Matching a target volume per atom within crystals of space group R3m

Target: a volume per atom of 23.854 Å³, within 0.600 Å³. Candidates: 12 crystals of space group R3m. I calculate them one by one with PET-OMat-S, in UPET 0.3.1. The mean atomic mass of each candidate is already known:

| candidate | mean atomic mass (u) |
|---|---|
| AlBPN | 20.69 |
| Co3Sn2SeS | 75.04 |
| Si2Ge7Sn | 68.33 |
| AlInAs2 | 72.91 |
| FeAgSeO | 64.67 |
| Al2B3N5 | 15.64 |
| Al5Sb4As | 69.69 |
| ScInN2 | 46.95 |
| Li5AlAgSn | 36.03 |
| MgRuP2 | 46.83 |
| LiFe3Co3Si2Ge2 | 50.25 |
| TiTaNb2Ir8 | 162.70 |

Earlier results for crystals of space group R3m show that those with a higher mean atomic mass mostly have a larger volume per atom. I use this to choose candidates.

I start with MgRuP2. Its volume per atom comes out at 20.752 Å³.

Too low a result was obtained, and the next candidate, FeAgSeO, was picked for its higher mean atomic mass of 64.67 u. Its result is 15.992 Å³.

Against expectation, FeAgSeO ends up further from the target. Other things besides the mean atomic mass matter. I carry on. Since the result was too low, we chose AlInAs2, with a higher mean atomic mass of 72.91 u. It gave 26.444 Å³.

The result is above the target, so the next pick has a lower mean atomic mass. That is Si2Ge7Sn, with 68.33 u, and it gives 24.267 Å³.

That matches 23.854 Å³, so the search ends here.